**Which of the films with (001) faces has the wanted ionisation energy**

Using PBE in CP2K 2026.2, we calculate the ionisation energy of 12 films with (001) faces one by one until a value of 7.043 eV, within 0.200 eV, is found. The atomic positions and cell shapes had already been relaxed with r2SCAN before the present calculations. As a starting point, earlier calculations supply the band gap of each candidate, summarised below.

```
candidate      crystal structure    film  band gap (eV)
MgC2(001)                 I4/mmm   8.4 Å           2.72
GeSnO4(001)               I4_1/a  10.7 Å           1.36
Mg4Zn3O7(001)               C2/m  13.4 Å           1.78
Al2Si2O7(001)               C2/c   8.8 Å           4.68
GeO2(001)               P4_12_12  10.8 Å           2.21
HfO2(001)                   Pnma  13.0 Å           3.71
Sc2AlN3(001)                C2/m  11.8 Å           0.81
MgTi2O5(001)                Cmcm  15.0 Å           2.19
CsI3(001)                   Pnma  10.5 Å           1.87
YN(001)                rock salt  12.3 Å           0.20
Ag4WO4(001)               I4/mmm   9.7 Å           1.47
SnO2(001)                   Pbcn  13.1 Å           0.54
```

To guide the choice, we rely on earlier results for films with (001) faces: in these, a larger band gap is mostly found together with a higher ionisation energy.

For Sc2AlN3(001), the first candidate, the calculation yields 3.553 eV.

We are below the target, so a crystal with a larger band gap comes next. For MgC2(001), with 2.72 eV, the value is 6.964 eV.

The result agrees with the target within the tolerance, so the search ends with this crystal.